Finding the biaxial strain in the (110) plane that gives Mg2ZnCdO4 (P4/mmm) the mean nearest-neighbour distance I want

To find the biaxial strain in the (110) plane at which Mg2ZnCdO4 (P4/mmm) has a mean nearest-neighbour distance of 2.199 Å (within 0.004 Å), I ran a series of PBE calculations with SIESTA. The choice is restricted to -2, -1, 0, +1 and +2 %, since those are the only settings at which runs can be made.

The first run, at 0 %, gives 2.233 Å.

The value so far is too high, and since stretching a crystal usually moves its atoms apart, the next setting to try is -1 %, which gives 2.211 Å.

From a straight line through the last two runs, the target should be met at around -1.5 %. The closest setting is -2 %, and it gives 2.189 Å.

No available setting hits the target. The neighbouring settings -2 % and -1 % bracket 2.199 Å, yet both miss it by more than the tolerance, with -2 % coming closest at 2.189 Å. Interpolating linearly between them puts the target at roughly -1.5 %.